This entry seeks the thickness of a film with (10-10) faces at which Zr (hcp) has a mean nearest-neighbour distance of 3.028 Å. A deviation of 0.003 Å is accepted. The runs use PET-OMAD-S in UPET. The permitted settings are 8.3, 11, 13.8 and 16.5 Å. Runs at other settings are not possible.

A first calculation at 13.8 Å yields 3.070 Å. The result is too high. A second point is needed to find the direction. At 11 Å the value is 3.057 Å. The value moved toward the target without reaching it. The next setting is 8.3 Å. It yields 3.030 Å. This is close enough to the target. No further runs are needed.